Which of the crystals that contain nickel has the formation energy we are after

Among 12 crystals that contain nickel, I looked for one with a formation energy of -0.296 eV/atom, within 0.050 eV/atom, calculating one at a time with PBEsol in VASP. Earlier calculations already give the mean nearest-neighbour distance of every candidate, listed below.

```
candidate           mean nearest-neighbour distance (Å)
NiRu3Si4 (Pm)                                     2.382
NiAg4AuSn2 (P-4m2)                                2.832
MnFe2Ni3B6 (Amm2)                                 1.953
Ga4Ni3 (C2/m)                                     2.399
Ca2NiPtO6 (P-3m1)                                 1.997
NiSnSb (Pmn2_1)                                   2.533
Fe4NiCu2Pt (Amm2)                                 2.497
NiPdSi (P6_3/mmc)                                 2.410
Al5Ni3Cu4 (Cmm2)                                  2.383
TaNbV2Ni12 (Fmm2)                                 2.453
GaNiO3 (R-3)                                      1.924
FeNi2S4 (spinel)                                  2.135
```

To choose, I relied on what earlier results show for crystals that contain nickel: where the mean nearest-neighbour distance is larger, the formation energy is mostly higher too.

I started with GaNiO3, which gave -1.318 eV/atom.

With the result too low, TaNbV2Ni12 came next because of its larger mean nearest-neighbour distance (2.453 Å). It gave -0.299 eV/atom.

That puts it within the tolerance, so I stopped the search with this crystal.